For Zn4SeS3 (P3m1), we look for the thickness of a film with (11-20) faces at which the band gap comes to 2.519 eV within 0.040 eV. All runs use revPBE and are done in GPAW 26.7.0. Structural relaxation was done in a separate step with PBEsol, ahead of these calculations. Runs can be done at 3.8, 5.7, 7.7 and 9.6 Å, but not at any setting in between or beyond.

A first calculation at 3.8 Å yields 3.307 eV. The value from the first run, taken at one end of the settings, is too high. Settings on one side are all that is left to try. Next comes 7.7 Å, giving 2.669 eV. That moved in the right direction without getting there, so we go on to 9.6 Å and get 2.514 eV. That falls close enough to 2.519 eV, and the search is done.